**Tuning the mean nearest-neighbour distance of Ge6SnC (P3m1) by strain along [0001] under uniaxial stress**

Goal: a mean nearest-neighbour distance of 2.2757 Å for Ge6SnC (P3m1), within 0.0006 Å, by choice of strain along [0001] under uniaxial stress. The runs are done with LDA in CP2K. Only the settings 0, +1, +2 and +3 % are available for runs.

A first run at 0 % returns 2.2633 Å. It is known that stretching a crystal usually moves its atoms apart. The value so far is too low, so the next run uses +1 %, with a result of 2.2673 Å. A straight line through the last two runs reaches the target at about +3.1 %. The nearest available setting is +3 %, which gives 2.2755 Å. The deviation from the target of 2.2757 Å is within the tolerance, so no further runs are needed.